This example shows how to search 9 crystals that contain tin for a refractive index of 1.924, to within 0.030, by calculating the refractive index of one candidate at a time with r2SCAN+D3(BJ)-ATM in the unnamed plane-wave code.

The table below lists the band gap of each candidate, taken from earlier calculations.

```
candidate          band gap (eV)
HfSnO4 (F-43m)               4.5
ZnSnO3 (R-3)                 2.2
Sr2SnO4 (Cmce)               3.7
ZnSnO3 (R3c)                 2.0
GeSnS4 (I4_1/a)              1.4
GeSn3S8 (I-42m)              1.4
SnO2 (Pbcn)                  2.1
SnO2 (I-42d)                 2.9
Mg4SiSnO8 (F-43m)            4.0
```

For crystals that contain tin, earlier results suggest that the refractive index is mostly lower where the band gap is larger. This is our guide in choosing the next candidate.

The first candidate is Mg4SiSnO8. Its refractive index comes out as 1.778.

We are below the target, so we go to Sr2SnO4, whose band gap is smaller at 3.7 eV. This gives 1.906.

This is close enough, so this crystal is our answer after two runs.